Finding the pressure that gives SiGeO4 (P321) a chosen lattice parameter a

The question is which pressure brings the lattice parameter a of SiGeO4 (P321) to 4.800 Å, within 0.020 Å. Calculations with SevenNet-l3i5 in SevenNet 0.13.0 answer it. The set of possible settings is limited to 0, 3, 6 and 9 GPa.

The first run, at 0 GPa, gives 5.165 Å. The value so far is too high. It is known that pressure usually shortens the lattice parameters. This points to 3 GPa. The run there gave 5.000 Å. The linear estimate from the last two runs is about 6.6 GPa. The closest setting on offer is 6 GPa. The result is 4.878 Å. A straight line through the last two runs reaches the target near 7.9 GPa. The nearest available setting is 9 GPa. It gives 4.791 Å. The result lies within the tolerance. No further runs are needed.